Finding the biaxial strain in the (110) plane that gives LiCl (rock salt) the wanted density

So, for LiCl (rock salt), we're looking for the biaxial strain in the (110) plane where the density comes out at 2.27 g/cm³, within 0.01 g/cm³. Each run is a PBEsol calculation in VASP. Before guessing, remember that the setting can only be -3, -1.5, 0, +1.5 and +3 %, because those are the runs we are able to do.

At 0 %, the first calculation comes out at 2.17 g/cm³. With the value too low, and given that stretching a crystal usually lowers its density, the next setting to try is -1.5 %. It gives 2.22 g/cm³. From a linear estimate based on the last two runs, the target should be near -3.0 %, so the next run is at -3 %, the nearest available, giving 2.27 g/cm³. That is within the tolerance, so we stop.